This search looks for the strain along [0001] under uniaxial stress that brings the maximum atomic spin moment of Nb4MnS8 (P6_3/mmc) to 2.823 μB within 0.010 μB, using the unnamed code with PBEsol. You can choose from -3, -2, -1 and 0 %. Other settings cannot be run.

Our first setting is 0 %, which gives 2.994 μB. With the first run at the end of the range already too high, every remaining candidate lies on one side. The workflow picks -1 % and obtains 2.914 μB.

Drawing a straight line through the last two points puts the target near -2.1 %. We run at -2 %, the closest setting we can use, and get 2.829 μB. This is within the tolerance of the target, so the search stops here.